We look for the strain along [100] under uniaxial stress at which CeNO4 (Cmcm) has a uniaxial stress of −2.31 GPa. A deviation of up to 0.20 GPa is accepted. Each run is a PBE calculation with VASP 6.6.1. The list of possible settings is fixed: -3, -1.5, +1.5 and +3 %. Runs at other settings are not possible.

Run 1 is at +1.5 % and gives 0.79 GPa. The search stands at a value that is too high. It is known that more stretching needs more tensile stress. Following that, the next setting is −3 %. It gives −2.32 GPa. The result falls within the tolerance. The search is done, with two runs in total. An interpolation between runs places the exact value of −2.31 GPa at about −2.99 %.